For NaV2O5 (Pmmn), the aim is a density of 4.327 g/cm³, within 0.040 g/cm³, and the quantity to be varied is the pressure. The calculations were carried out at the PBEsol level in VASP. Calculations are, however, available only at 0, 3, 6 and 12 GPa, so the answer must be drawn from these settings alone.

The first run, at 0 GPa, gives 3.476 g/cm³. It is known that pressure raises the density. As the result obtained so far is too low, the search moves accordingly to 3 GPa, where the value is 3.767 g/cm³. Taking the last two results to lie on a straight line gives an estimate of about 8.8 GPa, and the run is made at the nearest available setting, 6 GPa. It gives 4.071 g/cm³. Continuing in the same direction to 12 GPa, one obtains 4.318 g/cm³. The result lies within the tolerance, so no further runs are needed.